Controlling the mean nearest-neighbour distance of ZnSe (zinc blende) through the strain along [001] under uniaxial stress

The question addressed here was at which strain along [001] under uniaxial stress the mean nearest-neighbour distance of ZnSe (zinc blende) would equal 2.4869 Å to within 0.0005 Å. It was answered with PBE calculations in CP2K 2026.2. The grid of settings comprised -2, -1, 0, +1 and +2 % only.

A first calculation was made at 0 % and gave 2.4913 Å. The result was too high. It is known that stretching a crystal usually moves its atoms apart. The search therefore moved to -2 %, and this run gave 2.4872 Å. With this result inside the tolerance, the search ended.